For AlGa3O6 (R3), the question is at which biaxial strain in the (0001) plane the band gap reaches 2.724 eV, within 0.030 eV. Calculations with LDA in SIESTA 5.4.2 answer it one run at a time. These calculations start from structures that had already been relaxed, using r2SCAN rather than the method applied here. The calculations can only be carried out at a fixed set of settings, namely 0, +1, +2 and +3 %.

The first run, at 0 %, gives 3.301 eV. The first run already used a setting at one end of the available range, and its result came out too high. That leaves only settings on one side to try, so the next run uses +2 %. It gives 2.936 eV. A straight line through the last two runs reaches the target at about +3.2 %. The nearest available setting is +3 %, which gives 2.726 eV. This is close enough to the target of 2.724 eV, so the search stops after three runs.

A summary of all these runs, in the order in which they were made, is given in the table.

```
strain (%)  band gap (eV)
0                   3.301
2                   2.936
3                   2.726
```